## Finding the strain along [11-20] under uniaxial stress that gives WMoTe2Se2 (P3m1) the wanted transverse strain

The question addressed here is at which strain along [11-20] under uniaxial stress the transverse strain of WMoTe2Se2 (P3m1) reaches -0.23 %, within 0.03 %, and calculations with VASP 6.6.1 at the rev-vdW-DF2 level are used to answer it. Calculations are available only at -1.5, -0.75, +0.75 and +1.5 %, so the answer has to be drawn from these settings.

The opening run is made at +0.75 % and returns -0.15 %.

The result so far was too high, and since a crystal that is stretched in one direction usually shrinks across it, the next run used +1.5 %, which gave -0.29 %. No available setting satisfies the target of -0.23 %. The results for the adjacent settings +0.75 % and +1.5 % lie on either side of it without coming within the tolerance, and the nearer of them, +1.5 %, gives -0.29 %. Interpolating linearly between the two suggests that the target would be reached at about +1.18 %.